I wanted to find out which of 13 crystals that contain tantalum had a density of states near the Fermi level of 1.122 states/eV per atom, within 0.030 states/eV per atom. The candidates were calculated one at a time with HISS in the unnamed plane-wave code. The crystal structures used here had been relaxed beforehand with r2SCAN.

The known mean atomic mass of the candidates is listed in the next table.

```
candidate          mean atomic mass (u)
Ta2VRu2N5 (P-6m2)                  68.5
TaAu (P4/nmm)                     189.0
Ta3Nb2 (I4/mmm)                   145.7
Ti2TaBi (P4/mmm)                  121.4
TaNb4Mo5 (P4/mmm)                 103.2
TiTaAl6 (P4/mmm)                   48.8
Zr2TaGe2 (P4/mbm)                 101.7
Ta2NbWSi4 (Pmm2)                   93.9
ZrTa3Al2C2 (P3m1)                  89.0
Ti2Ta3 (I4/mmm)                   127.7
TaAlCu (Imma)                      90.5
Ti2Ta2VN5 (P-6m2)                  57.9
Zr2Ta2VN5 (P-6m2)                  66.5
```

Earlier results showed a trend for crystals that contain tantalum: those with a higher mean atomic mass mostly had a higher density of states near the Fermi level. This guided which candidate was tried. The first calculation was for Ta2NbWSi4, and the result was 0.319 states/eV per atom. Since the result was below the target, I moved to a higher mean atomic mass and took Ta3Nb2 (145.7 u). This gave 1.127 states/eV per atom. Since this was close enough to 1.122 states/eV per atom, this crystal was the one looked for and the search ended after two runs.